At which biaxial strain in the (111) plane does the density of FeNi6Pt (Fm-3m) reach 10.54 g/cm³, within 0.03 g/cm³? Calculations with PBE in Quantum ESPRESSO are used to find out. Runs can be done only at -2, -1, 0, +1 and +2 %, and at no other settings.

Run one is at 0 % and comes out at 10.69 g/cm³.

+1 % comes next, because the value is too high and stretching a crystal usually lowers its density. This run gives 10.54 g/cm³. That is within tolerance of the target, so the search stops here after two runs.